## Searching crystals of space group P3m1 for a target elastic constant C33

Among 8 crystals of space group P3m1, we look for one whose elastic constant C33 equals 87.1 GPa to within 20.0 GPa. The elastic constant C33 is calculated with MACE-MPA-0 in MACE, one candidate after another.

Each candidate's mean nearest-neighbour distance is already available from earlier calculations, and the table below sets these values out.

```json
[
  {"candidate": "Fe2NiIr", "mean nearest-neighbour distance (Å)": 2.5823},
  {"candidate": "HfTaNb4N6", "mean nearest-neighbour distance (Å)": 2.2328},
  {"candidate": "SiGe11", "mean nearest-neighbour distance (Å)": 2.4576},
  {"candidate": "Mg3Zn2CdSe6", "mean nearest-neighbour distance (Å)": 2.5551},
  {"candidate": "Al2InSb3", "mean nearest-neighbour distance (Å)": 2.7084},
  {"candidate": "Mo2Si3C5", "mean nearest-neighbour distance (Å)": 1.9159},
  {"candidate": "Ti4W3MoC4N4", "mean nearest-neighbour distance (Å)": 2.1621},
  {"candidate": "Al2SbAs", "mean nearest-neighbour distance (Å)": 2.5279}
]
```

Earlier results for crystals of space group P3m1 show that those with a larger mean nearest-neighbour distance mostly have a lower elastic constant C33, and this guides our choice among the candidates.

1. We start with Fe2NiIr, whose elastic constant C33 comes out as 307.5 GPa.
2. This is too high, so a crystal with a larger mean nearest-neighbour distance is chosen next: Al2InSb3, with a mean nearest-neighbour distance of 2.7084 Å. It gives 88.2 GPa.

That falls within the tolerance, so the search ends here with this crystal after two runs.